**Finding the share of Mo replaced by W that gave Au3Pt3Mo2 (P4mm) a set density**

The question was at which share of Mo replaced by W the density of Au3Pt3Mo2 (P4mm) came to 17.2 g/cm³, within 0.1 g/cm³. This was answered by PBE calculations in VASP. The runs were limited to 0, 25, 50, 75 and 100 %. No other settings were possible.

Run 1 was made at 75 % and gave 18.8 g/cm³. Since the value was too high and one run gave no direction, the next run was placed at 100 %. Result: 19.3 g/cm³. The change went away from the target. Reversed to 25 %, which gave 17.5 g/cm³. The change went toward the target but did not reach it. A run further on, at 0 %, gave 17.2 g/cm³. The search ended here, since the result was inside the tolerance. Total: four runs.